**Screening crystals of space group P3m1 for a target formation energy**

The target is a formation energy of -0.8188 eV/atom, within 0.0700 eV/atom. There are 15 crystals of space group P3m1 to choose from. Each is calculated in turn with rev-vdW-DF2 in Quantum ESPRESSO.

For each candidate, earlier calculations provide the volume per atom. These values are given in the table.

| candidate | volume per atom (Å³) |
|---|---|
| Ca3SnCl8 | 28.09 |
| Si3Sn2Pb2C3 | 18.78 |
| HfWTe4 | 27.76 |
| TaSi5Ge3C3 | 14.97 |
| Hf5Se7S3 | 24.13 |
| HgPb2I6 | 40.56 |
| GaGe2SbS5 | 20.75 |
| Ca3SnI8 | 40.28 |
| AlAuAsCl | 27.35 |
| ScInGe2Te5 | 28.98 |
| NbMoSnSe6 | 22.71 |
| Ti2Ge2SnC | 18.92 |
| Ta2W2Te3Se5 | 23.21 |
| ZnPb2I6 | 38.58 |
| TaMoTe2S2 | 22.44 |

Among crystals of space group P3m1, a larger volume per atom mostly goes with a lower formation energy. This follows from earlier results and guides the search.

NbMoSnSe6 is the first candidate. It gives -0.4630 eV/atom. Too high. A crystal with a larger volume per atom is next. AlAuAsCl has 27.35 Å³ and gives -0.1196 eV/atom. For AlAuAsCl, the value moved away from the target. The rule of thumb fails here, and the volume per atom alone does not decide the result. The search continues. Since the value is too high, we move to a larger volume per atom. The candidate is ZnPb2I6 (38.58 Å³), which gives -0.8331 eV/atom. With -0.8331 eV/atom, ZnPb2I6 meets the target. In total, three runs were made.